Finding a match for a specified volume per atom among crystals that contain vanadium

To find a crystal among 10 crystals that contain vanadium whose volume per atom equals 13.26 Å³ within 0.40 Å³, we calculated the volume per atom candidate by candidate using LDA in SIESTA 5.4.2.

The known values of the mean atomic mass for the candidates are collected in the following table.

```
candidate        mean atomic mass (u)
VGaSn2 (R3m)                       90
HfV5CN5 (P3m1)                     43
VMoTeSe3 (P3m1)                    85
VIrSi2 (Pmc2_1)                    75
NbVSiC (R3m)                       46
VPdPt (Pmmn)                      117
VS2 (CdI2 type)                    38
VSbTe4 (P-6m2)                    114
TaVO5 (P2/m)                       45
VCoSi2 (P4/mmm)                    42
```

Among crystals that contain vanadium, earlier results indicate that a higher mean atomic mass is mostly accompanied by a larger volume per atom. This relation was used to select the next candidate.

The first candidate, VMoTeSe3, gives a volume per atom of 20.32 Å³.

As the value lies above the target, the search continued with HfV5CN5, which has a lower mean atomic mass of 43 u and gives 8.96 Å³.

The value falls short of the target, and we therefore selected VIrSi2, whose mean atomic mass of 75 u is higher. Its calculation gives 13.02 Å³.

This candidate is accordingly the crystal in question, which brought the search to an end.